The goal is a minimum direct gap of 2.54 eV, within 0.07 eV, found among 8 films with (100) faces. The minimum direct gap of each candidate is calculated in turn with PBEsol in VASP 6.6.1. Here is the mean nearest-neighbour distance of each candidate, from earlier calculations.

| candidate | crystal structure | film | mean nearest-neighbour distance (Å) |
|---|---|---|---|
| Al4InSb4P(100) | I-4 | 19.2 Å | 2.563 |
| YAgTe2(100) | P-42_1m | 13.8 Å | 2.821 |
| SrZrO3(100) | Pnma | 8.7 Å | 2.112 |
| ZnO(100) | P4_2/mnm | 11.1 Å | 1.905 |
| Al4BSb5(100) | Imm2 | 8.4 Å | 2.502 |
| SnSiO4(100) | I-4 | 10.5 Å | 1.696 |
| Pb5Te2Se3(100) | C2/m | 12.7 Å | 2.906 |
| Al5As4P(100) | I-4m2 | 8.0 Å | 2.410 |

We can use a trend seen before in films with (100) faces: a larger mean nearest-neighbour distance mostly comes with a smaller minimum direct gap. It points to the next candidate.

For Pb5Te2Se3(100), the first candidate, the calculation gives 0.95 eV. That is too low, so next is a crystal with a smaller mean nearest-neighbour distance. This is Al5As4P(100), at 2.410 Å, and it gives 1.51 eV. Since the result is too low, we turn to ZnO(100), which has a smaller mean nearest-neighbour distance (1.905 Å). It gives 0.96 eV. Against the rule of thumb, ZnO(100) ends up further from the target. The mean nearest-neighbour distance is not the only thing that matters here. Since the result is too low, we turn to SnSiO4(100), which has a smaller mean nearest-neighbour distance (1.696 Å). It gives 2.55 eV. This crystal meets the target, and we stop.